**Finding the biaxial strain in the (0001) plane that gives VAlC2 (P3m1) a chosen volume per atom**

We want to find the biaxial strain in the (0001) plane at which VAlC2 (P3m1) has a volume per atom of 10.252 Å³, give or take 0.030 Å³. To get there we run PET-OMAD-S calculations in UPET. Keep in mind that runs are possible only at -2, -1, 0, +1 and +2 %, and at no other setting.

Starting at 0 %, we get 10.405 Å³. The value so far is too high. We know that stretching a crystal usually gives it more volume, so the next setting should be on the side this points to. That is −1 %, and it gives 10.260 Å³. That falls within the tolerance, so we are done.